The task here is to find the strain along [001] under uniaxial stress at which Ba2NbBiO6 (Pmm2) has a volume per atom of 17.373 Å³, allowing 0.010 Å³ either way. The calculations use PBEsol in VASP. For this question, I am limited to -2, -1, 0, +1 and +2 %.

I begin at 0 %, which gives 17.260 Å³. My result is too low at this point. Since stretching a crystal usually gives it more volume, the next setting should be +2 %. It gives 17.378 Å³. This result lies within the tolerance of the target value, so no further run is needed. An interpolation between the runs suggests that exactly 17.373 Å³ corresponds to about +1.92 %.